Search over biaxial strain in the (0001) plane for the target volume per atom of TaNi6W (P-6m2)

This entry tracks a search for the biaxial strain in the (0001) plane that brings the volume per atom of TaNi6W (P-6m2) to 11.335 Å³, within 0.020 Å³, using PBEsol calculations in VASP. Bear in mind that we can only look at -2.4, -1.6, -0.8 and 0 %, since those are the settings for which runs can be done here.

At 0 %, the starting point, the result is 11.697 Å³. The value so far is too high. Since stretching a crystal usually gives it more volume, the next setting to try is -0.8 %, which gives 11.575 Å³. A straight line through the last two runs reaches the target at about -2.37 %. The nearest available setting is -2.4 %, which gives 11.329 Å³. That is close enough to the target of 11.335 Å³, and the search ends.